**Choosing among crystals of three elements by their formation energies**

Problem: find a crystal among 11 crystals of three elements with a formation energy of -1.12 eV/atom, within 0.05 eV/atom. Method: calculate the formation energy with LDA in VASP, candidate by candidate. From earlier calculations we know the mean nearest-neighbour distance of each candidate. These values are collected below.

| candidate | mean nearest-neighbour distance (Å) |
|---|---|
| Ni3PtSi4 (R3) | 2.35 |
| In2AgAu2 (P3m1) | 2.90 |
| V3Al3N8 (P-6) | 1.77 |
| Al4CuRu (R-3m) | 2.48 |
| AlCoW (P3_112) | 2.56 |
| Co2NiS4 (spinel) | 2.14 |
| CeTeO (half-Heusler) | 2.85 |
| Ga7InP8 (P3m1) | 2.35 |
| Nb4VN5 (R-3m) | 2.14 |
| LiGa2Pd (Heusler) | 2.60 |
| AgAu3Sn4 (R3) | 2.82 |

Among crystals of three elements, a larger mean nearest-neighbour distance mostly goes with a higher formation energy, according to earlier results. We use this to choose the next candidate.

The search starts with Al4CuRu, which gives -0.27 eV/atom.

Since the value is too high, we choose V3Al3N8, whose mean nearest-neighbour distance is smaller, at 1.77 Å. Its result is -1.15 eV/atom.

The search is therefore complete after two runs, and this crystal is the answer.